Which of 12 crystals of four elements has a minimum direct gap of 1.242 eV, within 0.100 eV? Calculations with LAK in VASP are run for one candidate at a time. The geometries used here come from an earlier relaxation with PBEsol.

The table below lists the candidates together with their mean atomic mass, which is already known.

| candidate | mean atomic mass (u) |
|---|---|
| Y6AlGaN8 (P3m1) | 46.4 |
| Mg4ZrTiO8 (C2/m) | 26.0 |
| Sc2GeTe2Se2 (I-4m2) | 82.2 |
| Na2TiMoO6 (R3) | 28.6 |
| Sr2LaTaO6 (Pmm2) | 59.1 |
| ScNbPb2O6 (P4/mmm) | 64.8 |
| ZrHfTi2O8 (P-4m2) | 41.1 |
| Al5SbAs2P2 (R3m) | 46.8 |
| SnPbTeS (R3m) | 121.4 |
| ZrHfSn2O6 (Fm-3m) | 60.3 |
| SrZrPd2Bi2 (R3m) | 134.9 |
| LiHf2AlO6 (Pmm2) | 48.7 |

Earlier results for crystals of four elements show that the mean atomic mass and the minimum direct gap mostly move in opposite directions. This trend guides the choice of candidates.

The first candidate is SrZrPd2Bi2. Its minimum direct gap comes out as 0.513 eV.

This result is too low. A crystal with a lower mean atomic mass is taken next. This is SnPbTeS, with a mean atomic mass of 121.4 u, and it gives 1.187 eV.

With this result the sought crystal is found. The search is complete.